The aim is to find the strain along [110] under uniaxial stress at which Ti3AlN (Pm-3m) has a uniaxial stress of 1.021 GPa, to within 0.400 GPa. The runs use PBE in VASP. Only the settings -3, -1.5, +1.5 and +3 % are available, so the search is limited to these values.

At +3 %, the first result is 2.781 GPa. Our value is too high, and more stretching needs more tensile stress. The search therefore moves to -1.5 %, where we get -1.882 GPa. Following a straight line through the two latest results, the target should lie near +1.3 %. The run at +1.5 %, the nearest setting, gives 1.286 GPa. That result is close enough to the target of 1.021 GPa, and we stop after three runs.

All runs so far are collected in the following table, in chronological order.

| strain (%) | uniaxial stress (GPa) |
|---|---|
| 3 | 2.781 |
| -1.5 | -1.882 |
| 1.5 | 1.286 |